The minimum direct gap of crystals that contain antimony and the search for a wanted value

Which of 11 crystals that contain antimony has a minimum direct gap of 0.24 eV, within 0.04 eV? Calculations with r2SCAN in GPAW answer this, one candidate at a time. The crystal structures used here had been relaxed beforehand with PBE. The mean atomic mass is already known for every candidate and is listed in the table below.

| candidate | structure | mean atomic mass (u) |
|---|---|---|
| Al3Sb2As | P3m1 | 66.56 |
| NaMgSb | P4/nmm | 56.35 |
| Ga10SbAsP8 | Pm | 57.09 |
| GaSb | zinc blende | 95.74 |
| Ga4Sb2AsP | Pm | 78.54 |
| Ga5SbP4 | Imm2 | 59.43 |
| Al2SbP | P3m1 | 51.67 |
| Al3Sb2As | I-4m2 | 66.56 |
| AlIn3Sb4 | Pmm2 | 107.31 |
| AlGaSbAs | P3m1 | 73.35 |
| B5SbP4 | Imm2 | 29.97 |

Earlier results for crystals that contain antimony show that those with a higher mean atomic mass mostly have a smaller minimum direct gap. This guides the choice among the candidates.

1. A first calculation, for B5SbP4, gives 0.71 eV.
2. Since the result exceeds the target, we turn to a higher mean atomic mass and take Al2SbP, with 51.67 u, which gives 0.63 eV.
3. Being too high, this points towards a higher mean atomic mass. The candidate AlGaSbAs, with a mean atomic mass of 73.35 u, gives 0.61 eV.
4. To bring the result down, a crystal with a higher mean atomic mass is chosen, namely GaSb at 95.74 u, and it yields 0.15 eV.
5. As the last result is too low, we move to Ga4Sb2AsP, whose mean atomic mass is lower at 78.54 u, and obtain 0.24 eV.

With this value inside the tolerance, the crystal in question has been found.